## Candidates among crystals of space group C2/m for a specified shear modulus

I search 8 crystals of space group C2/m for a shear modulus of 31.7 GPa ± 3.0 GPa, calculating one candidate after another with PET-OMat-S+D3(BJ) in UPET. The table below lists the volume per atom of every candidate, taken from earlier calculations.

| candidate | volume per atom (Å³) |
|---|---|
| TiSn2S6 | 21.285 |
| BiSbTe2S | 29.922 |
| K2MgFeF6 | 13.779 |
| Na2GaCoO4 | 9.853 |
| ZrHfN2Cl2 | 16.972 |
| Sb6Te7Se2 | 30.553 |
| Ca2TiMn2O8 | 11.994 |
| Y2ScInN4 | 13.171 |

For crystals of space group C2/m, earlier results show volume per atom and shear modulus mostly moving in opposite directions: a larger volume per atom usually means a lower shear modulus. I pick candidates accordingly.

The first candidate is TiSn2S6, and its shear modulus comes out as 23.4 GPa.

The result is below the target. Next is ZrHfN2Cl2, whose volume per atom is smaller at 16.972 Å³. It gives 25.8 GPa.

Too low. I pick K2MgFeF6, with a smaller volume per atom of 13.779 Å³, and get 30.1 GPa.

That puts it within the tolerance of the target, so this is the crystal sought, found after three runs.